This study addressed the biaxial strain in the (001) plane required for a mean nearest-neighbour distance of 2.253 Å in ZnAg2SiS4 (I-4), within 0.001 Å. The mean nearest-neighbour distance was calculated with r2SCAN using VASP. Only the settings -4.5, -3, -1.5 and 0 % were available for the calculations.

The starting point was −1.5 %, with a result of 2.259 Å.
It is known that stretching a crystal usually moves its atoms apart. As the current value was too high, −3 % was tried next and yielded 2.253 Å.
With this value within the tolerance, the search ended.